The aim is to identify, from 12 crystals of space group R3, a crystal whose shear modulus equals 114.67 GPa with a tolerance of 4.00 GPa. Candidates are calculated one after another with PET-OMAD-S in UPET 0.3.1. The table below gives the volume per atom of each candidate, taken from previous calculations.

| candidate | volume per atom (Å³) |
|---|---|
| Si5GeSnC5 | 12.6 |
| SrHfC3N6 | 15.9 |
| Mg2ZrTiS6 | 19.7 |
| Ag6BiPS6 | 21.0 |
| Zn2WGeO6 | 11.9 |
| Li2ZrMoO6 | 10.6 |
| Pd4SeS7 | 17.1 |
| Ga7Sb3AsP3 | 23.7 |
| Y2Sc3GaN6 | 14.0 |
| Ru4Si3C | 12.3 |
| Co4Si3Ge | 10.9 |
| Si3Ge3N8 | 10.4 |

Among crystals of space group R3, previous calculations show that a larger volume per atom generally accompanies a lower shear modulus. The selection is informed by this correlation.

We begin with Ag6BiPS6, for which the shear modulus is 7.81 GPa. The result is below the target, so Si3Ge3N8, with a smaller volume per atom of 10.4 Å³, is calculated next and gives 115.79 GPa. The target is reproduced within the tolerance, and this crystal is accordingly selected.